Target: a density of 12.353 g/cm³, within 0.300 g/cm³, among 10 crystals of space group P-62m. Calculations run one candidate at a time, with PBEsol in Quantum ESPRESSO. The table gives the mean atomic mass of each candidate, known in advance.

| candidate | mean atomic mass (u) |
|---|---|
| BaLiP | 58.4 |
| CaLiP | 26.0 |
| Ta3Nb2WC6 | 82.0 |
| Ga2InHg3C3 | 99.1 |
| SrLiP | 41.8 |
| Cu2Ge | 66.6 |
| Sc6GaTe2 | 66.1 |
| ZrRuP | 74.4 |
| Ni6Sn2B | 66.7 |
| RuMoP | 76.0 |

For crystals of space group P-62m, earlier calculations found a higher density mostly where the mean atomic mass is higher. The next candidate is picked on that basis.

First candidate: CaLiP, with a density of 2.294 g/cm³.

Since the value is too low, Ta3Nb2WC6 is tried next for its higher mean atomic mass of 82.0 u. It gives 12.243 g/cm³.

Close enough to 12.353 g/cm³, so this crystal is the one looked for.